Which of 8 crystals of space group Immm has a formation energy of −0.7718 eV/atom, within 0.0900 eV/atom? Candidates are calculated one at a time with LDA in GPAW.

Values of the volume per atom from earlier calculations are available for the candidates and are summarised below.

```
candidate	volume per atom (Å³)
TiNb2C3	10.430
MgAg2	16.532
Si2GeSnO8	9.093
Si3GeO8	8.127
VNi2	10.662
SiGe3O8	8.859
TiGeO4	11.074
HfTa2C3	11.084
```

For crystals of space group Immm, earlier results indicate that the formation energy is mostly higher when the volume per atom is larger. This rule guided the next choice.

1. For the first candidate, MgAg2, the result is −0.2038 eV/atom.
2. Because the result is too high, TiGeO4 is calculated next, as its volume per atom of 11.074 Å³ is smaller. It gives −2.5813 eV/atom.
3. Since the value is too low, the next candidate should have a larger volume per atom. HfTa2C3 (11.084 Å³) is chosen and gives −0.8303 eV/atom.

This is the crystal being searched for, and the search ends after three runs.